Among 13 crystals of three elements, I look for a minimum direct gap of 0.4 eV within 0.1 eV. Each candidate is calculated in turn with PW91 in FLEUR MaX-R8.1. The structures used here had been relaxed beforehand with PBEsol, a different method.

Each candidate's mean atomic mass is known in advance, as listed in the following table.

```
candidate,mean atomic mass (u)
Pb3Te2S (I4/mmm),151.48
Lu2Ti2O7 (Fd-3m),50.70
KMgF3 (cubic perovskite),24.08
HfTiO4 (P4/mmm),48.39
Al3GaSb4 (P3m1),79.71
Mg2SeS (P-4m2),39.91
Mg3ZnO4 (R-3m),25.29
BaMg2Sb2 (P-3m1),85.89
B2SbAs (P-4m2),54.58
ScInN2 (R-3m),46.95
InBN2 (Pmn2_1),38.41
InAlSb2 (P3m1),96.33
Mg2ZnO3 (I4/mmm),27.00
```

Among crystals of three elements, a higher mean atomic mass has mostly gone with a smaller minimum direct gap in earlier results, and I rely on this to choose among the candidates.

1. HfTiO4 is calculated first and gives 1.4 eV.
2. The result exceeds the target. I therefore choose B2SbAs, whose mean atomic mass is higher at 54.58 u, and obtain 0.9 eV.
3. The value lies above the target, so I select Al3GaSb4, with a higher mean atomic mass of 79.71 u. I find 0.5 eV.

I therefore take this crystal as the one I was looking for, since its result meets the target within the tolerance. In total I made three runs.